This search seeks the pressure for which the mean nearest-neighbour distance of W (bcc) equals 2.7253 Å within 0.0010 Å. All runs are PBEsol calculations in VASP 6.6.1. Only the settings 0, 2.5, 5 and 7.5 GPa are available for calculation.

The search starts at 5 GPa, which gives 2.7190 Å. The last result was too low. The relevant physical fact is that pressure usually brings the atoms closer together. Accordingly, 0 GPa was chosen next. This run gave 2.7325 Å. A linear estimate from the last two runs places the target near 2.7 GPa. The run at 2.5 GPa, the nearest available setting, gives 2.7256 Å. This result matches the target of 2.7253 Å within the tolerance. The search ends here, after three runs.

Every run described above appears in the table below, listed in the order it was made.

| pressure (GPa) | mean nearest-neighbour distance (Å) |
|---|---|
| 5 | 2.7190 |
| 0 | 2.7325 |
| 2.5 | 2.7256 |